## Tuning the lattice parameter c of MoC (P6_3/mmc) by pressure

The pressure is sought at which the lattice parameter c of MoC (P6_3/mmc) comes to 11.196 Å, within 0.004 Å. The lattice parameter c is calculated with HSE06 in the unnamed code. Given: calculations can be carried out at 0, 4, 8 and 12 GPa and at no intermediate or further setting.

Run 1 (4 GPa): 11.252 Å. The value is too high. Given that pressure usually shortens the lattice parameters, the appropriate next setting is 8 GPa. The run with 8 GPa gives 11.223 Å. The linear estimate is about 11.7 GPa, and the nearest setting available is 12 GPa. It gives 11.196 Å. This is close enough to the target, and the search ends here after three runs.